For ZrHf3Se3S5 (Cm), which biaxial strain in the (100) plane brings the effective hole mass to 0.258 mₑ, within 0.003 mₑ? We calculate it with PBE+D3(BJ), using the unnamed code. Only -0.5, 0, +0.5 and +1 % are possible settings for a run here.

The first run, at 0 %, gives 0.263 mₑ.

Too high, and with a single point the direction is unclear. A second run at +0.5 % gives 0.365 mₑ.

The last step moved away from the target. At -0.5 %, on the opposite side, we get 0.256 mₑ.

That is within the tolerance, so the search stops here.

For exactly 0.258 mₑ, interpolation gives a setting of about -0.357 %.